Setting the volume per atom of V4GeS8 (F-43m) through the pressure

Runs with PBEsol in the unnamed plane-wave code are to find the pressure at which the volume per atom of V4GeS8 (F-43m) is 16.93 Å³, within 0.09 Å³. Only -2, -1, 0, 0.3, 0.7, 1.5, 3, 7.5 and 10 GPa are available as settings.

First run at 0 GPa: 16.57 Å³. The value is too low. Since pressure lowers the volume per atom, the next setting is −1 GPa, which gives 16.77 Å³. The last two points, joined by a straight line, give about −1.80 GPa. Closest available is −2 GPa, giving 16.99 Å³. This lies within tolerance. No further runs are needed.

The runs described above are listed below in the order they were made.

```
pressure (GPa)  volume per atom (Å³)
0                              16.57
−1                             16.77
−2                             16.99
```